## Searching crystals that contain oxygen for a target band gap

We search 14 crystals that contain oxygen for one with a band gap of 2.68 eV, within 0.10 eV, and calculate each candidate in turn with PBE+D3(BJ) in GPAW 26.7.0. The crystal structures used here are relaxed beforehand with PBEsol. Below, each candidate comes with its known mean atomic mass.

| candidate | structure | mean atomic mass (u) |
|---|---|---|
| Al2GeSnO6 | R3 | 34.13 |
| SiGeO4 | I4_1md | 27.45 |
| KAgGeO3 | C2/c | 44.60 |
| CsO2 | I4/mmm | 54.97 |
| GeSnO4 | P2_1/c | 42.56 |
| Cd4SiSnO8 | F-43m | 51.74 |
| CsAgO | I4/mmm | 85.59 |
| ZnAl4CuO8 | F-43m | 26.06 |
| InAsO4 | P3_121 | 42.29 |
| GeO2 | P3_121 | 34.88 |
| ZnCO3 | R-3c | 25.08 |
| NaSr2IO6 | Fm-3m | 42.11 |
| MgZn4O5 | P6_3mc | 36.58 |
| Al3GaO6 | R32 | 24.67 |

Among crystals that contain oxygen, a higher mean atomic mass mostly goes with a smaller band gap, according to earlier results. This guides which candidate we try.

1. For GeSnO4, the first candidate, we get 1.01 eV.
2. The value falls short, and Al3GaO6 (mean atomic mass 24.67 u, which is lower) comes next, giving 4.84 eV.
3. From the last two points, a straight line gave about 34.76 u for the mean atomic mass at the target. GeO2, with 34.88 u, was nearest among those left and gave 3.42 eV.
4. A straight line through the last two results puts the target at a mean atomic mass of about 40.20 u. Of the crystals left, NaSr2IO6 comes nearest, with 42.11 u. It gives 2.66 eV.

This crystal meets the target of 2.68 eV, so the search ends after four runs.